## Search for the pressure that yields a target volume per atom in TiTaVGe3 (Imm2)

The pressure required for the volume per atom of TiTaVGe3 (Imm2) to reach 15.2 Å³, within a tolerance of 0.1 Å³, is located by a series of PBEsol runs in GPAW 26.7.0. The accessible settings were limited to 0, 5, 10 and 15 GPa, and no intermediate values were considered.

A value of 16.6 Å³ results from the initial calculation at 0 GPa. Because pressure lowers the volume per atom and the current value was too high, 5 GPa was chosen for the next run, giving 16.1 Å³. The target is estimated at roughly 14.0 GPa by a straight line through the last two points. The calculation is performed at the nearest available setting, 15 GPa, giving 15.2 Å³. With this value, the target of 15.2 Å³ is reached within the tolerance after three runs, and the search was stopped.